Question: at which biaxial strain in the (001) plane does the volume per atom of ScGaN2 (C2/m) reach 10.95 Å³, within 0.02 Å³? Calculations with PBE in Quantum ESPRESSO 7.5 answer it. Runs can be made only at 0, +1, +2 and +3 %. Settings in between cannot be run.

The first run is at +1 %. It gives 10.82 Å³. Because stretching a crystal usually gives it more volume and the current value is too low, the next setting to try is +2 %. This yields 10.95 Å³. The result is close enough to the target 10.95 Å³. No further run is needed.